Among 9 crystals that contain germanium, we look for one whose formation energy equals -0.19 eV/atom within 0.03 eV/atom. SevenNet 0.13.0 calculates the formation energy at the SevenNet-l3i5 level for one candidate at a time.

The table below lists the volume per atom of each candidate from earlier calculations.

```
candidate	volume per atom (Å³)
Ge3Sn3As8 (R3)	26.6
Co2Ni2GeSn (P3m1)	12.8
CoPtSi2Ge2 (R-3m)	15.4
Zn3Si2GeP6 (P31m)	20.0
Co4SiGe (Pmc2_1)	11.1
Zr2V2SiGe (P4mm)	16.8
Ge5Te2S3 (R-3m)	22.9
LaTaGe2O6 (P4/mmm)	15.7
Si5Ge3 (Cm)	21.6
```

Earlier results show a trend within crystals that contain germanium. A larger volume per atom mostly comes with a higher formation energy, which points to the next candidate.

1. The search begins with Zr2V2SiGe. Its formation energy comes out at -0.73 eV/atom.
2. Below target. Next comes Si5Ge3, with a larger volume per atom (21.6 Å³), and the result is 0.00 eV/atom.
3. From the last two results, a linear estimate gives a volume per atom of about 20.4 Å³. The closest candidate left is Zn3Si2GeP6 (20.0 Å³), which gives -0.19 eV/atom.

This crystal satisfies the target of -0.19 eV/atom within the tolerance, and the search closes after three runs.